Which of 11 crystals that contain tantalum has a density of states near the Fermi level of 0.35 states/eV per atom, within 0.01 states/eV per atom? We compute the density of states near the Fermi level one candidate at a time with rev-vdW-DF2 in VASP 6.6.1.

Below are the mean nearest-neighbour distances of the candidates, as found in earlier calculations.

| candidate | structure | mean nearest-neighbour distance (Å) |
|---|---|---|
| Ta5W | Cmmm | 2.8097 |
| LiTaAuI6 | R3 | 2.7479 |
| TaRuTe4 | P2/m | 2.7079 |
| Ta2GaC | R3m | 2.3349 |
| TaPtS4 | P2/m | 2.4361 |
| TaSiC2 | P3m1 | 1.9669 |
| TaPt2S6 | C2/m | 2.4152 |
| TaMoTe2S2 | P3m1 | 2.5586 |
| TaNbPdS6 | Cm | 2.4093 |
| TaMoSe4 | Pm | 2.5632 |
| TaSi4Ge3C2 | R3m | 2.1611 |

The choice is guided by earlier results for crystals that contain tantalum: where the mean nearest-neighbour distance is larger, the density of states near the Fermi level is mostly higher.

For TaPt2S6, the first candidate, the result is 0.52 states/eV per atom.

Since the value is too high, we pick TaSi4Ge3C2 with its smaller mean nearest-neighbour distance (2.1611 Å) and obtain 0.35 states/eV per atom.

That matches 0.35 states/eV per atom within tolerance, and this crystal is the one looked for, found after two runs.